This search looks for the share of Cu replaced by Cd that gives Al2Cu (I4/mcm) a lattice parameter c of 4.7695 Å, allowing 0.0090 Å. All runs are done in VASP 6.6.1 with r2SCAN. Runs are possible only at the following settings: 0, 6.25, 12.5 and 25 %.

The search starts at 25 %, which gives 4.9603 Å. The first run used the outermost setting and gave a value that is too high. Only settings on one side remain, so the next run uses 6.25 %. It gives 4.7995 Å. Fitting a straight line to the last two results puts the target near 2.8 %. The run is made at 0 %, the nearest available setting, and gives 4.7748 Å. That lies within the tolerance, so no further run is needed. Total: three runs.